Reaching a target band gap in HfSeS (P-3m1) by adjusting the number of layers

Which number of layers gives HfSeS (P-3m1) a band gap of 0.363 eV, within 0.009 eV? Calculations with LDA, carried out in GPAW 26.7.0, settle this. Runs can be carried out at 1, 2, 3 and 4 layers, and at no other setting.

The first setting tried is 3 layers. It gives 0.397 eV.

The result lies above the target. A single run gives no direction, so the next run is at 4 layers. This yields 0.368 eV.

The target is reached at 4 layers, where the value is 0.368 eV. Altogether two runs were made.